Identifying a crystal with a specified elastic constant C13 among crystals of space group R3m that contain nitrogen

The question is which of 11 crystals of space group R3m that contain nitrogen has an elastic constant C13 within 4.00 GPa of 107.51 GPa. PET-OMAD-S calculations in UPET 0.3.1 are done for one candidate at a time. Earlier calculations provide the formation energy for all candidates, as listed below.

```
candidate  formation energy (eV/atom)
GaInN2                          -0.24
TiRuCN                          -0.53
YSc2GaN4                        -1.51
YSc2AlN4                        -1.75
AlIn4N5                         -0.23
Hf6NbC4N3                       -1.33
In2PN                            0.06
Ga2PN                           -0.25
Ga7AsN6                         -0.43
TaNb2V2N5                       -1.16
SiGe4SnN8                       -0.26
```

Earlier results for crystals of space group R3m that contain nitrogen show that those with a higher formation energy mostly have a lower elastic constant C13. This was used to guide the choice.

Starting with In2PN, the calculated elastic constant C13 is 56.53 GPa. Because the result is too low, TiRuCN is calculated next, as its formation energy of -0.53 eV/atom is lower. It gives 151.30 GPa. A straight line through the last two results puts the target at a formation energy of about -0.26 eV/atom. Of the candidates left, SiGe4SnN8 comes nearest, with -0.26 eV/atom, and it gives 71.05 GPa. From the last two results, a linear estimate gives roughly -0.38 eV/atom for the formation energy. The candidate left that comes nearest is Ga7AsN6 (-0.43 eV/atom). It gives 105.98 GPa. This crystal is therefore the one that was looked for.